## Biaxial strain in the (100) plane required for a chosen density in SnSiO4 (P2)

Target: a density of 4.260 g/cm³ for SnSiO4 (P2), to within 0.009 g/cm³, by varying the biaxial strain in the (100) plane. Calculations were done with PBE+D3(BJ) in CP2K. Calculations can only be run at the following settings: -1.6, -0.8, 0, +0.8 and +1.6 %.

We started at 0 %, which gives 4.232 g/cm³. At this stage the value is too low. Given that stretching a crystal usually lowers its density, the next setting is −0.8 %, at 4.277 g/cm³. No available setting hits 4.260 g/cm³ closely enough. It sits between the values for the neighbouring settings −0.8 % and 0 %, with −0.8 % the closer at 4.277 g/cm³. A linear estimate between the two reaches the target at about −0.50 %.